### Finding the biaxial strain in its plane that gives ScAlCl6 (single layer) a target electron affinity

Using HSE06 in Quantum ESPRESSO, we looked for the biaxial strain in its plane at which the electron affinity of ScAlCl6 (single layer) equals 3.64 eV to within 0.01 eV. These calculations start from structures that had already been relaxed with r2SCAN. Runs are only possible at the following settings: 0, +0.75, +1.5 and +3 %.

The search begins at 0 %, where the value is 3.61 eV. Since the extreme setting we began with gave a value that was too low, the search could only proceed in one direction. Running +1.5 % next gave 3.72 eV.

The linear estimate from the last two runs is about +0.41 %. The closest setting we can use is +0.75 %, which yields 3.66 eV. No available setting gives a result within the tolerance. The target, 3.64 eV, falls between what 0 % and +0.75 % produce, and these two are neighbours in the range. Of them, +0.75 % comes closest at 3.66 eV. Interpolating linearly between the two results puts the target at roughly +0.45 %.